### Finding a crystal of chosen density among crystals of space group I4/mmm that contain silicon

One candidate at a time, the density of 14 crystals of space group I4/mmm that contain silicon is calculated with r2SCAN in the unnamed plane-wave code until one comes to 8.203 g/cm³ within 0.200 g/cm³.

Listed below is the mean atomic mass of each candidate, known beforehand.

```
candidate    mean atomic mass (u)
Ti2CdSi                      59.1
HfSi2                        78.2
W2Si3                        90.4
Ba2SiO4                      52.4
LaAu2Si2                    117.8
Cd2SiO4                      45.3
K2La2Si3O10                  35.3
HfCu2Si2                     72.4
Ir2Si2Ge                    102.6
ZrCo2Si2                     53.1
YSi2                         48.4
LaNi2Si2                     62.5
ZrNi2Si2                     53.0
Pt2Si                       139.4
```

In crystals of space group I4/mmm that contain silicon, as earlier results show, a higher density mostly accompanies a higher mean atomic mass. The search uses this as a guide.

First comes Ba2SiO4. Its density is 6.222 g/cm³. That is too low. The next candidate has a higher mean atomic mass: HfSi2 (78.2 u), which gives 8.161 g/cm³. That matches the target of 8.203 g/cm³ within the tolerance, so this is the crystal looked for, found after two runs.